# Looking through crystals of space group P-3m1 for a target volume per atom

Finding which of the 10 crystals of space group P-3m1 has a volume per atom of 9.91 Å³, within 0.40 Å³, meant calculating the candidates one after the other, which I did with MACE-MPA-0 in MACE 0.3.16.

The table below lists the mean atomic mass of each candidate, which was already known.

| candidate | mean atomic mass (u) |
|---|---|
| Hf4CS2N | 101 |
| Co3Pt2 | 113 |
| MnAlIn2O6 | 41 |
| AlInCu2S4 | 50 |
| CoNiAs2 | 67 |
| NbV2C3 | 38 |
| Ba2SrSn3O9 | 57 |
| Ti2Co3Si4 | 43 |
| LaMg2Ge2 | 67 |
| AlGa3Cu4O8 | 39 |

The choice was guided by earlier results for crystals of space group P-3m1, where those with a higher mean atomic mass mostly also have a larger volume per atom.

For Co3Pt2, the first one I calculated, the result was 13.22 Å³. Since the result was above the target, I moved to Hf4CS2N, with a lower mean atomic mass of 101 u, and got 14.71 Å³. The result for Hf4CS2N moved away from the target, against the rule of thumb, so the mean atomic mass is clearly not all that counts. I carried on with the search from there. Being too high, the result pointed to a crystal with a lower mean atomic mass. That was CoNiAs2, at 67 u, with a result of 14.20 Å³. This was too high, which called for a lower mean atomic mass. I chose Ti2Co3Si4 at 43 u, and the result was 14.04 Å³. That is too high, so next I took a crystal with a lower mean atomic mass: NbV2C3, whose mean atomic mass is 38 u. It gave 9.81 Å³. This is therefore the crystal the search was meant to find, reached after five runs.